## Finding the pressure that gives Cs3I2Br (C2/m) a chosen mean nearest-neighbour distance

We want to find the pressure at which Cs3I2Br (C2/m) has a mean nearest-neighbour distance of 3.8046 Å, give or take 0.0200 Å. To do so, we run calculations with PBE+D3(BJ) in CP2K 2026.2. Only the following settings can be computed: 0, 1.5, 3 and 6 GPa.

We begin at 0 GPa, which gives 3.8506 Å.

It is known that pressure usually brings the atoms closer together. Because the result obtained so far is too high, the next run uses 1.5 GPa, and it yields 3.7343 Å. The search ends without a match. Between 0 GPa and 1.5 GPa, which sit next to each other among the available settings, the result passes through 3.8046 Å, but neither run lands close enough. Of the two, 0 GPa comes nearest, at 3.8506 Å. Interpolating in a straight line suggests the target would be reached at about 0.6 GPa.